Finding a crystal with a given maximum zone-centre phonon frequency without LO shift among crystals that contain lutetium

We searched 10 crystals that contain lutetium for one with a maximum zone-centre phonon frequency without LO shift of 176 cm⁻¹, within 30 cm⁻¹, computing the maximum zone-centre phonon frequency without LO shift of each candidate in turn with PBEsol in VASP 6.6.1.

We already had the mean atomic mass of each candidate, listed here.

```
candidate    structure  mean atomic mass (u)
BaNa3LuSe4       P-43m                 77.46
LuAsO4        I4_1/amd                 52.31
LuPd2Si2        I4/mmm                 88.80
Na2LuAgI6        Fm-3m                109.02
LuBO3             R-3c                 46.76
LuTaGe2O6        Fm-3m                 59.72
LuGaO3            P3m1                 58.54
LuGaO3            R-3c                 58.54
LuScTa2O8           P2                 59.15
LuPt3       Cu3Au type                190.05
```

Among crystals that contain lutetium, a higher mean atomic mass has mostly gone with a lower maximum zone-centre phonon frequency without LO shift in earlier results, and this guides which candidate to try.

For LuAsO4, the first candidate, the maximum zone-centre phonon frequency without LO shift is 867 cm⁻¹. The value is above the target, and the next candidate therefore has a higher mean atomic mass. For Na2LuAgI6, with 109.02 u, the result is 147 cm⁻¹. This lies within the tolerance around the target of 176 cm⁻¹, so this crystal is the one sought, found after two runs.